On the strain along [100] under uniaxial stress required for a specified minimum optical phonon frequency in MgZnO2 (P4/mmm)

The question considered here is which strain along [100] under uniaxial stress brings the minimum optical phonon frequency of MgZnO2 (P4/mmm) to 202.51 cm⁻¹, to within 0.50 cm⁻¹. It is answered by calculations in LAMMPS with rigid-ion Morse. Runs were possible at -1, 0, +1 and +2 % only, and the discussion below is confined to these settings.

As a starting point, the calculation at -1 % gives 203.47 cm⁻¹. With the initial run placed at the end of the range and its result lying above the target, every remaining candidate setting lies on a single side. Of these, +1 % is taken next, and it gives 196.88 cm⁻¹.

The target therefore lies between the results at -1 % and +1 %, so the next calculation is made at 0 %, between these two settings. It gives 202.28 cm⁻¹. The target is reached at 0 %, with a value of 202.28 cm⁻¹, after three runs.